Target volume per atom for Ge2SeS (R-3m): search over pressure

The pressure is sought at which Ge2SeS (R-3m) has a volume per atom of 20.572 Å³, to within 0.030 Å³. The volume per atom is calculated with r2SCAN using GPAW. Runs can be performed at 0, 0.5, 1 and 2 GPa, and at no other setting.

At 0 GPa, the first run yields 20.719 Å³. It is known that pressure lowers the volume per atom. As the value was too high, the search moved to 1 GPa, and the result was 20.418 Å³. The linear estimate from the last two runs is about 0.49 GPa. The run is made at 0.5 GPa, the nearest available setting, and gives 20.565 Å³. With 20.565 Å³ at 0.5 GPa, the target of 20.572 Å³ is met. In total, three runs were made.